### The share of Se replaced by S at which Ti5Se4 (I4/m) reaches a target lattice parameter a

To find the share of Se replaced by S giving Ti5Se4 (I4/m) a lattice parameter a of 9.62 Å (tolerance 0.01 Å), a series of r2SCAN calculations was carried out in VASP. Calculations are available only at 0, 25, 75 and 100 %.

A first run at 100 % yields 9.39 Å. A value below the target from the first run, taken at an end of the range, leaves only one direction open. Next in that direction is 25 %, with a result of 9.61 Å. This meets the target within the tolerance, so the search is complete after two runs.